We have 12 crystals that contain tungsten. We look for one with a longitudinal speed of sound of 6.3 km/s, within 0.1 km/s. Each candidate is calculated separately with PET-OMat-S, using UPET 0.3.1. The mean atomic mass is known in advance for each crystal. Here are the values.

```json
[
  {"candidate": "WMoSi2Ge2", "structure": "Cmm2", "mean atomic mass (u)": 80.2},
  {"candidate": "NiPd2WSi2", "structure": "P3m1", "mean atomic mass (u)": 85.3},
  {"candidate": "W3MoSi6Ge2", "structure": "C2/m", "mean atomic mass (u)": 80.1},
  {"candidate": "RuWO5", "structure": "Pmma", "mean atomic mass (u)": 52.1},
  {"candidate": "TiRuWC", "structure": "P6_3mc", "mean atomic mass (u)": 86.2},
  {"candidate": "TaNbWC3", "structure": "I4mm", "mean atomic mass (u)": 82.3},
  {"candidate": "Ti3WSi2Ge2", "structure": "Pm", "mean atomic mass (u)": 66.1},
  {"candidate": "IrW", "structure": "Pmma", "mean atomic mass (u)": 188.0},
  {"candidate": "NiW", "structure": "P4/mmm", "mean atomic mass (u)": 121.3},
  {"candidate": "Li2ZrWO6", "structure": "R3", "mean atomic mass (u)": 38.5},
  {"candidate": "HfWN2", "structure": "Imm2", "mean atomic mass (u)": 97.6},
  {"candidate": "Nb3VWC5", "structure": "R3m", "mean atomic mass (u)": 57.4}
]
```

Earlier results for crystals that contain tungsten show that those with a higher mean atomic mass mostly have a lower longitudinal speed of sound. We use this to choose the next candidate.

The first candidate is W3MoSi6Ge2. Its longitudinal speed of sound comes out as 6.5 km/s. The value exceeds the target. Next is TiRuWC, with a higher mean atomic mass, namely 86.2 u. The calculation gives 5.9 km/s. Too low. We move to a lower mean atomic mass and choose WMoSi2Ge2 (80.2 u). This gives 6.3 km/s. This crystal is the one we were looking for.